Using the biaxial strain in the (0001) plane to bring the volume per atom of Li3LaBi2 (P-3m1) to a wanted value

Using UPET 0.3.1 and PET-OMat-S, we search for the biaxial strain in the (0001) plane at which Li3LaBi2 (P-3m1) reaches a volume per atom of 25.407 Å³ within 0.070 Å³. Calculations are available only at the following settings: -2, -1, 0, +1 and +2 %.

A first calculation at 0 % returns 24.705 Å³. Physics tells us that stretching a crystal usually gives it more volume. With the current value too low, the search moves to +1 %, which gives 25.072 Å³. Drawing a straight line through the last two points gives an estimate of about +1.9 %. We run the nearest setting, +2 %, and get 25.440 Å³. We have reached the target of 25.407 Å³ within the tolerance, so we stop.

All of the runs discussed in the steps above are summarised in the table that follows, in the order they were made.

| strain (%) | volume per atom (Å³) |
|---|---|
| 0 | 24.705 |
| 1 | 25.072 |
| 2 | 25.440 |